### Screening crystals that contain antimony for a target effective electron mass

For 9 crystals that contain antimony I look for an effective electron mass of 2.94 mₑ, allowing 0.01 mₑ. The effective electron mass is calculated in VASP 6.6.1 with r2SCAN+D3(BJ), one candidate after another. The structures used here had been relaxed beforehand with PBEsol, not with the method of the calculations themselves. The minimum direct gap of each candidate is known from earlier calculations and is listed below.

| candidate | structure | minimum direct gap (eV) |
|---|---|---|
| AlInSbP | P3m1 | 0.4 |
| SbF3 | Pnma | 5.4 |
| AlGa4Sb5 | I-4 | 0.8 |
| Mg4SbNCl2 | I-4m2 | 1.3 |
| Al2GaSb2As | Imm2 | 1.0 |
| Al3Sb2As | I-4m2 | 1.3 |
| Al5Sb4As | R3m | 0.8 |
| AlIn4Sb5 | R3m | 0.4 |
| GaAlSb2 | Pmc2_1 | 0.8 |

Earlier results for crystals that contain antimony show that those with a larger minimum direct gap mostly have a larger effective electron mass, and I use this to guide the choice.

Mg4SbNCl2 comes first and gives 0.23 mₑ. Too low. I therefore pick SbF3, whose minimum direct gap is larger at 5.4 eV, and obtain 2.93 mₑ. With this result the crystal matches the target, and I stop.